## Screening films with (11-20) faces by surface energy

Which of 10 films with (11-20) faces has a surface energy of 1.053 J/m², within 0.080 J/m²? We calculate the surface energy with PET-MAD-S 1.6 in UPET, one candidate after another.

The table below collects the mean nearest-neighbour distance of every candidate from earlier calculations.

| candidate | crystal structure | film | mean nearest-neighbour distance (Å) |
|---|---|---|---|
| Pb4SeS3(11-20) | R-3m | 4.2 Å | 2.7216 |
| GeSn4Te5(11-20) | R-3m | 4.4 Å | 2.8948 |
| TiNbInC(11-20) | P-6m2 | 6.3 Å | 2.2884 |
| GeSn2C(11-20) | P3m1 | 3.9 Å | 2.2213 |
| LaAlSi2(11-20) | P-3m1 | 8.3 Å | 2.6082 |
| CdPbTeSe(11-20) | R3m | 6.5 Å | 2.7542 |
| Al2GaAs3(11-20) | P3m1 | 6.0 Å | 2.4346 |
| GaAgO2(11-20) | R-3m | 9.0 Å | 1.9579 |
| CdSnAsP(11-20) | R3m | 4.2 Å | 2.4801 |
| SiC(11-20) | P3m1 | 6.2 Å | 1.7026 |

Earlier results for films with (11-20) faces show that those with a larger mean nearest-neighbour distance mostly have a lower surface energy. This guides the choice of candidates.

We begin with TiNbInC(11-20), which gives 2.332 J/m². This is too high, so we turn to a crystal with a larger mean nearest-neighbour distance: GeSn4Te5(11-20), with 2.8948 Å, which gives 0.182 J/m². From a linear estimate through the last two results, the target lies at a mean nearest-neighbour distance of about 2.6491 Å. The closest remaining crystal, LaAlSi2(11-20) (2.6082 Å), gives 1.001 J/m². The result matches the target within the tolerance, which identifies this crystal as the one sought.